# The pressure at which BP (wurtzite) reaches a target mean nearest-neighbour distance

The task: find the pressure at which BP (wurtzite) has a mean nearest-neighbour distance of 1.9230 Å, to within 0.0030 Å. We compute with PET-OMAD-S in UPET. Only 0, 4, 8 and 16 GPa are available as settings for the runs.

A first run at 0 GPa returns 1.9530 Å. We know that pressure usually brings the atoms closer together. With the current value too high, this points to 8 GPa, which yields 1.9244 Å. With this run the target 1.9230 Å is met within the tolerance. The search is complete after two runs.